# Pressure as a control of the lattice parameter c in Si6GeSn (P-42m)

The aim is the pressure that brings the lattice parameter c of Si6GeSn (P-42m) to 5.4787 Å within 0.0100 Å. The calculations use LDA in GPAW. Calculations are available only at 0, 1.5, 3 and 6 GPa.

The first run, at 6 GPa, gives 5.4527 Å.

It is known that pressure usually shortens the lattice parameters. As the result was too low, the search moved to 1.5 GPa and obtained 5.5360 Å.

Since the results at 1.5 GPa and 6 GPa bracket the target, we run at 3 GPa, between the two, and obtain 5.5067 Å.

Neither 3 GPa nor 6 GPa reaches 5.4787 Å within the tolerance, although the two neighbouring settings bracket it. A linear fit through both results gives about 4.6 GPa. The best available setting is 6 GPa, with 5.4527 Å.